### Finding the biaxial strain in the (001) plane that gives Na3SbSe4 (I-43m) a chosen volume per atom

We want to find the biaxial strain in the (001) plane at which Na3SbSe4 (I-43m) has a volume per atom of 25.470 Å³, give or take 0.020 Å³. To get there we run PBEsol calculations in VASP 6.6.1. The settings we can run are 0, +0.5, +1 and +1.5 %, and those are the only ones available to us.

The first run is at 0 %, and it gives 25.307 Å³. The result is too low. It helps to recall that stretching a crystal usually gives it more volume. Following that, we try +0.5 %, which gives 25.458 Å³. That is within the tolerance of the target, so the search ends here.